Which of the crystals of three elements has the wanted maximum zone-centre phonon frequency without LO shift?

The aim is to find, among 10 crystals of three elements, a crystal whose maximum zone-centre phonon frequency without LO shift is 104.01 cm⁻¹ within 20.00 cm⁻¹. We calculate one candidate after another, using MACE-MPA-0 in MACE.

The table below gives the volume per atom for each candidate, as obtained in earlier calculations.

| candidate | structure | volume per atom (Å³) |
|---|---|---|
| Y4P2O3 | P-6m2 | 18.531 |
| TiNbS4 | P-4m2 | 18.255 |
| PdMoGe | P4/nmm | 15.774 |
| CaLiPb2 | F-43m | 28.993 |
| AgAuPb3 | C2 | 26.837 |
| TaIr2W | P4/mmm | 15.536 |
| FeCo2Pt | Pmm2 | 12.650 |
| Zr2TiO6 | Immm | 10.781 |
| AlAgSn | I4mm | 20.788 |
| WMo3C4 | Imm2 | 10.280 |

To choose the next candidate, we rely on a trend seen in earlier results for crystals of three elements: a larger volume per atom mostly comes with a lower maximum zone-centre phonon frequency without LO shift.

1. PdMoGe goes first, with a maximum zone-centre phonon frequency without LO shift of 173.29 cm⁻¹.
2. The result is above the target, so we pick a crystal with a larger volume per atom. TiNbS4, at 18.255 Å³, gives 252.20 cm⁻¹.
3. For TiNbS4 the result moved the wrong way, against the rule of thumb, which shows that the volume per atom does not settle everything. The search continues. To bring the result down, we choose AlAgSn, whose volume per atom is larger at 20.788 Å³. The calculation gives 169.03 cm⁻¹.
4. The value is too high. AgAuPb3 has a larger volume per atom, namely 26.837 Å³, so it comes next, giving 106.84 cm⁻¹.

This crystal meets the target of 104.01 cm⁻¹ within the tolerance, which ends the search after four runs.